Calculations with PBE in SIESTA were used to find at which pressure the volume per atom of MgSnN2 (R3m) came to 13.745 Å³, within 0.060 Å³. The runs were restricted to the following settings: 0, 2.5, 5, 7.5 and 10 GPa.

The run at 0 GPa came first and gave 14.857 Å³. It was known that pressure lowers the volume per atom. As the value was too high, 2.5 GPa was chosen next, and it gave 14.530 Å³.

From the last two runs, a linear estimate placed the target at roughly 8.5 GPa. The nearest setting available was 7.5 GPa, which gave 13.969 Å³. The straight line through the two most recent results crossed the target near 9.5 GPa. At 10 GPa, the nearest available setting, the result was 13.729 Å³. The target of 13.745 Å³ was thereby met within the tolerance, and the search ended after four runs.